This section searches 13 indium vacancies for a crystal with a defect formation energy of 1.7 eV, allowing a deviation of 0.3 eV. Calculations with PBEsol in VASP are carried out for one candidate after another. The following table summarizes the outward shift of the neighbours of the candidates, as obtained in earlier calculations.

| candidate | crystal structure | defect | mean outward shift of neighbours (Å) |
|---|---|---|---|
| ScInN2 | Pmc2_1 | In vacancy, cell of 31 atoms | 0.19 |
| In4AsN3 | P-43m | In vacancy, cell of 31 atoms | −0.77 |
| GaIn3N4 | P3m1 | In vacancy (site 1 of 6), cell of 47 atoms | 0.15 |
| GaInAsP | R3m | In vacancy, cell of 27 atoms | −0.45 |
| Al3InO6 | R3 | In vacancy, cell of 39 atoms | 0.08 |
| In3SbP2 | I-4m2 | In vacancy (next to 2 P and 2 Sb), cell of 29 atoms | −0.43 |
| In6SbAs2P3 | P-4m2 | In vacancy (site 3 of 3), cell of 23 atoms | −0.29 |
| InCuO2 | P6_3/mmc | In vacancy, cell of 31 atoms | 0.20 |
| Al3GaIn2N6 | Cm | In vacancy (site 2 of 2), cell of 35 atoms | 0.07 |
| ScInO3 | R32 | In vacancy, cell of 39 atoms | 0.21 |
| AlGaIn2N4 | Pc | In vacancy (site 2 of 2), cell of 31 atoms | 0.44 |
| GaInSe2 | P4/mmm | In vacancy, cell of 31 atoms | 0.03 |
| GaInP2 | P-4m2 | In vacancy, cell of 31 atoms | −0.29 |

Earlier results for indium vacancies indicate that the outward shift of the neighbours and the defect formation energy mostly rise together. Candidates with a larger outward shift of the neighbours are therefore expected to have a higher defect formation energy. The search begins with the In vacancy in In3SbP2, and the calculation gives 2.2 eV. The value exceeds the target. The next choice is the In vacancy in GaInAsP, which has a smaller outward shift of the neighbours of −0.45 Å, and the calculation gives 2.5 eV. Contrary to the rule of thumb, the In vacancy in GaInAsP gives a value further from the target. This shows that the outward shift of the neighbours does not decide the outcome alone, and the search goes on. Because the last result is too high, the search moves to a crystal with a smaller outward shift of the neighbours, namely the In vacancy in In4AsN3 (−0.77 Å). The result is 1.5 eV. Since this result is within the tolerance of the target value, the search among the candidates is complete.